**Ga3InAs2N2 (Pm): the biaxial strain in the (001) plane that gives the wanted mean nearest-neighbour distance**

At which biaxial strain in the (001) plane does the mean nearest-neighbour distance of Ga3InAs2N2 (Pm) come to 2.1553 Å, within 0.0010 Å? This is determined with PET-MAD-S 1.6 in UPET. Calculations are available for 0, +0.75, +1.5 and +2.25 % only.

The search is started at 0 %, which gives 2.1354 Å.

So far the value is too low. +1.5 % is tried next, since stretching a crystal usually moves its atoms apart. It gives 2.1489 Å.

The target is estimated at about +2.21 % by a straight line through the last two points. A run at +2.25 %, the nearest available setting, gives 2.1548 Å.

At +2.25 %, a value of 2.1548 Å is found, which meets the target. The search required three runs.